Picking out a crystal with the right volume per atom from crystals that contain phosphorus

Which of these 14 crystals that contain phosphorus has a volume per atom of 25.7 Å³, to within 0.4 Å³? To find out, we calculate the volume per atom for one candidate at a time, using PBEsol+D3 in SIESTA 5.4.2. For each candidate, the mean atomic mass is already available. The table below lists it.

| candidate | mean atomic mass (u) |
|---|---|
| CdGeP2 (I-42d) | 61.75 |
| In6SbAs2P3 (Cm) | 87.79 |
| Ga2AsP (P-4m2) | 61.34 |
| AlIn4SbP4 (I-4) | 73.19 |
| AlGa3As2P2 (Amm2) | 55.99 |
| Al6Sb2As3P (Pmm2) | 55.10 |
| In4As2PN (Pm) | 81.76 |
| In5As2P3 (R3m) | 81.69 |
| BaLi2MgAsPO8 (P3) | 29.24 |
| Cd2PCl (P3m1) | 72.81 |
| GaInSbP (Ima2) | 84.32 |
| In6PN5 (Cm) | 65.83 |
| Al4AsP3 (P-43m) | 34.47 |
| Al2InP3 (P3m1) | 43.62 |

Among crystals that contain phosphorus, a higher mean atomic mass mostly goes together with a larger volume per atom, as earlier results show. This gives us a useful hint for choosing the next candidate. We start with Al2InP3, whose volume per atom comes out as 22.0 Å³. Since the value is too low, a crystal with a higher mean atomic mass is chosen next. This is Ga2AsP, with 61.34 u, and it gives 21.4 Å³. With Ga2AsP, the value went the wrong way, even though the rule of thumb suggested otherwise. This shows that the mean atomic mass alone does not decide the result. The search goes on. Since the value is too low, a crystal with a higher mean atomic mass is chosen next. This is In5As2P3, with 81.69 u, and it gives 26.5 Å³. The result is above the target. Moving to a lower mean atomic mass leads to AlIn4SbP4, whose mean atomic mass is 73.19 u. The calculation gives 25.7 Å³. We can stop here: this crystal meets the target of 25.7 Å³.